The aim here is to find the share of Al replaced by In at which Al5GaN6 (P31m) has a band gap of 1.18 eV, within 0.20 eV. The calculations use PBEsol in Quantum ESPRESSO. Keep in mind that results exist only at 0, 20, 60, 80 and 100 %.

At 20 %, the first result is 2.70 eV. Too high so far. To see which way the value moves, we add a run at 0 %, which gives 3.70 eV. The last two points, joined by a straight line, hit the target at about 50 %. At 60 %, the nearest setting on offer, the result is 1.08 eV. It is within the tolerance, so the search is done after three runs.